Which of 9 crystals that contain antimony has a Young's modulus of 97 GPa, to within 2 GPa? To answer this, candidates are calculated one after another with PET-OMat-S in UPET 0.3.1. For each candidate, the volume per atom is available from earlier calculations. The values are as follows.

| candidate | structure | volume per atom (Å³) |
|---|---|---|
| MgSiSbAs | P-4 | 27.20 |
| Ga6In6SbAs2P9 | Pm | 24.76 |
| LiMgSb | P6_3mc | 24.63 |
| Ga2Ru3Sb2 | C2/m | 19.14 |
| In3SbP2 | Pmm2 | 29.57 |
| Ga2In3Sb4As | Imm2 | 32.48 |
| ZnGeSb2 | I-42d | 29.62 |
| SbO | Pm-3m | 16.95 |
| Al2InB3SbAs5 | Cm | 20.27 |

Among crystals that contain antimony, a larger volume per atom has in earlier results mostly gone with a lower Young's modulus, and the selection is guided accordingly. In3SbP2 is calculated first. Its Young's modulus is 66 GPa. This is too low, so a crystal with a smaller volume per atom is taken next. The choice is Ga6In6SbAs2P9, with a volume per atom of 24.76 Å³, and it gives 87 GPa. Since the result is too low, the search moves to a smaller volume per atom. The candidate LiMgSb, whose volume per atom is 24.63 Å³, gives 42 GPa. The value obtained for LiMgSb runs counter to the rule of thumb and lies further from the target. Other influences besides the volume per atom are thus at work, and the search goes on. As the result falls short of the target, the next candidate should have a smaller volume per atom. SbO, at 16.95 Å³, is chosen and yields 98 GPa. Accordingly, this is the crystal sought, and the search is concluded.